The aim is to find, among 8 crystals that contain gallium, a crystal whose band gap is 1.87 eV to within 0.10 eV. Each candidate is calculated in turn with PBE using PySCF 2.15.1. The crystal structures were relaxed beforehand with PBEsol.

Below are the candidates together with their mean atomic mass, which is known already.

```
candidate  structure  mean atomic mass (u)
ScGaN2          P2/m                 35.67
Ga3AlN4           Pm                 36.52
TbGaAg2      Heusler                111.10
AlGaHgS4         I-4                 60.79
TbGaCd2      Heusler                113.37
GaInAs2        P-4m2                 83.60
GaInSbP         P3m1                 84.32
GaAl3N4           Cm                 25.84
```

In earlier results for crystals that contain gallium, those with a higher mean atomic mass have mostly had a smaller band gap, and this guides the choice here.

The search begins with GaAl3N4, for which the band gap is 3.58 eV.

The result is too high, so a crystal whose mean atomic mass is higher comes next. That is AlGaHgS4 (60.79 u), which gives 1.90 eV.

This crystal fits the requirement, so no further candidates need to be checked.